### A hunt through films that contain bismuth for a target minimum direct gap

Among 11 films that contain bismuth, we calculate the minimum direct gap of one candidate at a time with r2SCAN in the unnamed plane-wave code, looking for one within 0.10 eV of 1.40 eV.

Previous calculations provide a starting point: the mean nearest-neighbour distance of each candidate, shown here.

| candidate | crystal structure | film | mean nearest-neighbour distance (Å) |
|---|---|---|---|
| NaBiS2(11-20) | R-3m | 8.1 Å | 2.62 |
| LaBiO4(001) | C2/c | 6.2 Å | 2.13 |
| LaBiTe2O(110) | P4/nmm | 8.5 Å | 2.64 |
| GaBi(110) | zinc blende | 9.0 Å | 2.74 |
| BiAsSe(110) | Pnma | 3.5 Å | 2.56 |
| LaNiBi(110) | half-Heusler | 4.7 Å | 2.49 |
| YSc3In3Bi2N9(010) | – | 7 Å, Bi at the surface | 2.27 |
| Bi2TeO2(101) | I4/mmm | 11.4 Å | 2.39 |
| SrAgBiSe3(010) | P2_1/m | 4.2 Å | 2.70 |
| AlBiO3(11-20) | R3c | 8.1 Å | 1.91 |
| BiVO4(101) | I4_1/a | 9.3 Å | 1.79 |

Previous results give us a rule of thumb for films that contain bismuth. When their mean nearest-neighbour distance is larger, their minimum direct gap is mostly smaller, and this guides the choice. First up is YSc3In3Bi2N9(010), and its minimum direct gap is 0.90 eV. That is too low, so the next pick has a smaller mean nearest-neighbour distance: LaBiO4(001), at 2.13 Å. It gives 1.35 eV. This crystal fits the target of 1.40 eV, and the search ends here.